Objective: find the share of Si replaced by Ge at which the maximum zone-centre vibration frequency of SnSiO4 (P2) reaches 1041.22 cm⁻¹, within 10.00 cm⁻¹. Method: PBE calculations in the unnamed code. The set of permitted settings is 0, 33.3, 66.7 and 100 %. Runs outside this set are not possible.

At 33.3 %, the first result is 979.10 cm⁻¹. Too low. To establish the direction, the next run is at 100 %, which gives 848.15 cm⁻¹. From a straight line through the two latest results, the target falls at roughly 2 %. The closest available setting is 0 %. It yields 1047.67 cm⁻¹. The result meets the target of 1041.22 cm⁻¹ within tolerance. The search ends after three runs.